The task is to determine the number of layers that brings the electron affinity of MoTe2 (P6_3/mmc) to 4.01 eV, allowing a deviation of 0.01 eV. Each run is a PBEsol calculation in GPAW. The geometries used here come from an earlier relaxation with rev-vdW-DF2. Consider only 1, 2, 3 and 4 layers, since runs at any other setting are not possible here.

We begin at 4 layers and obtain 4.05 eV. The first value is too high, and it was obtained at an end of the range. Only one direction is left. Setting 3 layers gives 4.01 eV. The tolerance is satisfied, and the search is complete.